We search for the pressure that sets the lattice parameter b of In2PTe (Imma) to 6.9750 Å within 0.0090 Å. Each run uses r2SCAN+D3(BJ) in VASP 6.6.1. Calculations are available only at 0, 2, 4, 6 and 8 GPa.

We begin with 0 GPa, which gives 7.1114 Å.

The result to date is too high. The next step follows from the fact that pressure usually shortens the lattice parameters. Setting 4 GPa gives 7.0144 Å.

Fitting a straight line to the last two points gives roughly 5.6 GPa. The nearest setting we can use is 6 GPa. It returns 6.9707 Å.

The target, 6.9750 Å, is thus met within the tolerance. In total the search took three runs.